Calculations with PBEsol, carried out in FLEUR, are used to find the strain along [0001] under uniaxial stress at which MgZnO2 (R-3m) has a band gap of 2.277 eV, to within 0.010 eV. The structures used here are those obtained earlier by relaxation with PBE. At settings other than -1.2, 0, +1.2 and +2.4 %, no runs could be done.

The search begins at -1.2 %, where the result is 2.404 eV. The first run was made at one end of the available range of settings, and its value was too high. Only settings on one side therefore remain, and the next run, at +1.2 %, gives 2.272 eV. The result therefore agrees with the target of 2.277 eV within the tolerance, and no further run is needed.